**Finding the biaxial strain in the (0001) plane that gives ErSi2 (P6/mmm) the wanted density**

At which biaxial strain in the (0001) plane does the density of ErSi2 (P6/mmm) reach 7.13 g/cm³, within 0.02 g/cm³? We answer this with calculations using PBEsol in VASP. The available settings are -3, -2, -1 and 0 %, and runs can only be done at these values.

At 0 %, the first calculation gives 6.95 g/cm³. So far the value is too low. Here some physics helps: stretching a crystal usually lowers its density. Following that, we try -2 % and get 7.07 g/cm³. A straight line through the last two runs reaches the target at about -3.0 %. The nearest setting available is -3 %, and it gives 7.17 g/cm³. Between -3 % and -2 % there are no other settings to try, and the target of 7.13 g/cm³ falls between their results. Neither result is within the tolerance, though. The best we have is -3 %, at 7.17 g/cm³. A straight-line estimate puts the target at about -2.6 %.

To sum up, this table shows each run we made, in the same order as in the text.

| strain (%) | density (g/cm³) |
|---|---|
| 0 | 6.95 |
| -2 | 7.07 |
| -3 | 7.17 |